We search among 15 crystals of two elements for one whose mean nearest-neighbour distance equals 3.2640 Å to within 0.0500 Å. Each candidate is calculated in turn, using PET-OMAD-S in UPET. Below, the candidates are listed together with their mean atomic mass, which is already known.

```
candidate,mean atomic mass (u)
TlBi2 (P6/mmm),207.4
ZnSe (P4_2/mnm),72.2
Si2Sn (Cm),58.3
ZrHf (C2/m),134.9
Te2Se7 (P1),89.8
SrB6 (Pm-3m),21.8
Na2Te (antifluorite),57.9
LuAl2 (cubic Laves),76.3
AlW2 (Fmmm),131.6
ZrN (P6_3/mmc),52.6
Ca2Si (Pnma),36.1
Li2Pd (R3m),40.1
Ag2H (CdI2 type),72.2
In2Cu (I4/mcm),97.7
Ge3N4 (P31c),39.1
```

Earlier results for crystals of two elements show that those with a higher mean atomic mass mostly have a larger mean nearest-neighbour distance as well. This trend guides the choice of which candidate to try next.

1. The first candidate is Ca2Si, and its mean nearest-neighbour distance comes out as 2.9980 Å.
2. Since the value lies below the target, we turn to a crystal with a higher mean atomic mass, namely Si2Sn with 58.3 u, and obtain 2.4280 Å.
3. With Si2Sn, the value moved away from the target rather than toward it. This shows that the mean atomic mass is not the only factor, and the search goes on. Being below the target, the result points toward a higher mean atomic mass, so we calculate ZrHf (134.9 u) and find 3.1043 Å.
4. Because the last value is too low, the next candidate should have a higher mean atomic mass. TlBi2, at 207.4 u, is chosen and yields 3.2745 Å.

With that, the search is over, since this crystal matches the target within the tolerance after four runs.